Screening films that contain lead for a given electron affinity

The task is to find, among 8 films that contain lead, a crystal whose electron affinity is 3.736 eV within 0.030 eV. Calculations with LDA in SIESTA 5.4.2 treat one candidate after another. Before these calculations, the crystal structures had been relaxed with r2SCAN. The candidates and their band gaps, as found in earlier calculations, are these:

| candidate | crystal structure | film | band gap (eV) |
|---|---|---|---|
| Pb2TeSe(110) | P4mm | 12.7 Å | 0.82 |
| Cd2Pb3Se5(010) | C2/m | 6.0 Å | 1.15 |
| MgPb3S4(10-10) | R-3m | 3.5 Å | 0.27 |
| Pb2TeS(11-20) | R-3m | 4.4 Å | 1.41 |
| SnPb4S5(010) | Immm | 8.7 Å | 0.74 |
| Pb4TeSeS2(100) | C2/m | 14.0 Å | 1.19 |
| SnPb4TeS4(11-20) | R3m | 4.2 Å | 1.30 |
| PbClF(11-20) | P6_3/mmc | 8.5 Å | 3.78 |

Earlier results for films that contain lead show that those with a larger band gap mostly have a smaller electron affinity. This guides the choice among the candidates.

Starting with Pb2TeS(11-20), we obtain an electron affinity of 3.451 eV. Too low. The next candidate should have a smaller band gap, so we take SnPb4S5(010) (0.74 eV). Its result is 3.743 eV. That settles the search: this crystal is the one wanted.